The question addressed is at which share of Sn replaced by Ge the density of SnO2 (rutile) comes to 7.0 g/cm³, within 0.1 g/cm³. It is answered with rigid-ion Morse calculations in LAMMPS 22 Jul 2025. No settings other than 0, 25, 50, 75 and 100 % can be used for runs.

The first run, at 25 %, gives 6.8 g/cm³. This is too low, and one run does not show which way to go, so a second run is made at 75 %. It gives 6.4 g/cm³.

The change moved away from the target. The next run is therefore made on the other side, at 0 %, giving 7.0 g/cm³. With this, 7.0 g/cm³ is reached within the tolerance, and no further setting is tried.